For GaHO2 (Pmn2_1), the band gap is to be brought to 5.189 eV, within 0.040 eV, by varying the biaxial strain in the (001) plane. Calculations with mBJ in VASP supply the values. The geometries come from an earlier relaxation with r2SCAN. Results can be obtained at -1, 0, +1 and +2 %, but not at intermediate settings.

Run one is made at −1 % and gives 5.658 eV. A value too high at the extreme setting leaves settings on one side only. Of these, +1 % comes next. Its result is 5.271 eV. The last step went the right way but not far enough. The next run, at +2 %, gives 5.075 eV. The search ends without a match. Settings +1 % and +2 % are neighbours, and their results bracket the target of 5.189 eV. Neither is within the tolerance. The nearest result is 5.271 eV, from +1 %. Linear interpolation places the target at about +1.4 %.